### Searching crystals that contain sulfur for a target minimum direct gap

This record follows a search through 11 crystals that contain sulfur for a minimum direct gap of 3.13 eV, within 0.06 eV. Each candidate is calculated in turn with revPBE, using FLEUR MaX-R8.1. The atomic positions and cell shapes were taken from a prior relaxation with PBE. The mean atomic mass of each candidate is already known and is listed below.

```
candidate          mean atomic mass (u)
PbS (rock salt)                   119.6
ZnS (P6_3mc)                       48.7
ZnPbSeS (P3m1)                     95.9
SrCuBiS3 (Cmcm)                    76.1
Zn2CdHgS4 (P3m1)                   71.5
AgBiS2 (R-3m)                      95.2
Zn4S3O (P-43m)                     46.7
Pb6SeS5 (P-3m1)                   123.5
Li8S3O (Pm-3m)                     14.0
MgZn3Se2S2 (P3m1)                  55.3
SrLuCuS3 (Cmcm)                    70.4
```

In earlier results for crystals that contain sulfur, the minimum direct gap was mostly smaller when the mean atomic mass was higher. The next candidate is chosen with this in mind.

We start with ZnS. Its minimum direct gap is 2.17 eV. Since the value falls short of the target, Li8S3O was taken next because of its lower mean atomic mass of 14.0 u. The result is 3.14 eV. The search therefore ends with this crystal.